The aim is to find the strain along [100] under uniaxial stress at which Al3B5P4N4 (Cm) has a density of 2.853 g/cm³ to within 0.004 g/cm³, using PBE+D3(BJ) in VASP. Only -4.5, -3, -1.5 and 0 % can be used as settings for the runs.

The run at -4.5 % comes out at 2.883 g/cm³. The current value is too high. As stretching a crystal usually lowers its density, -1.5 % is the sensible next step, and it gives 2.828 g/cm³.

A straight line through the last two runs reaches the target at about -2.9 %. The nearest available setting is -3 %, which gives 2.856 g/cm³. That is within the tolerance of the target, so the search stops here.

For reference, the table below gives every run in the order it was made.

\begin{tabular}{lr}
\hline
strain (\%) & density (g/cm³) \\
\hline
-4.5 & 2.883 \\
-1.5 & 2.828 \\
-3 & 2.856 \\
\hline
\end{tabular}